The task: find the biaxial strain in its plane at which Sn2CO2 (single layer) has an ionisation energy of 6.876 eV, to within 0.010 eV. Each run is a PBEsol calculation in GPAW. Keep in mind that runs can be done at 0, +1.5, +3 and +6 % and nowhere in between.

We start at 0 % and get 7.172 eV.

The first result, taken at an end of the range, was too high. That leaves settings on one side only, so we go on with +3 %, which yields 7.047 eV.

From the last two runs, a linear estimate puts the target at about +7.1 %. At +6 %, the nearest available setting, the result is 6.877 eV.

That is close enough to the target of 6.876 eV, and we are done after three runs.